Using r2SCAN in VASP 6.6.1, I vary the share of I replaced by Cl until the mean nearest-neighbour distance of CsSnI3 (cubic perovskite) is 3.19 Å to within 0.02 Å. Runs are possible at 0, 33.3, 66.7 and 100 % and at no other setting.

First setting tried: 66.7 %. Result: 3.10 Å. Below target. One run is not enough to choose a direction, so next is 33.3 %, giving 3.20 Å. Close enough to 3.19 Å. Search done.